For ScInCu2O4 (C2/m), the mean nearest-neighbour distance depends on the biaxial strain in the (010) plane. The aim is to find the setting that gives 1.853 Å within a tolerance of 0.003 Å, and PBEsol calculations in GPAW are used for this. Only a limited set of settings is available for the calculations, namely -4.5, -3, -1.5 and 0 %.

The search is begun at 0 %, where 1.909 Å is found.

The next setting is fixed by the observation that stretching a crystal usually moves its atoms apart. As the present value is too high, the run is made at -1.5 %. It gives 1.892 Å.

The linear estimate from the last two runs is about -4.9 %. Since -4.5 % is the nearest available setting, it is chosen, and it gives 1.855 Å.

The required value, 1.853 Å, is reproduced within the tolerance, and the search is concluded.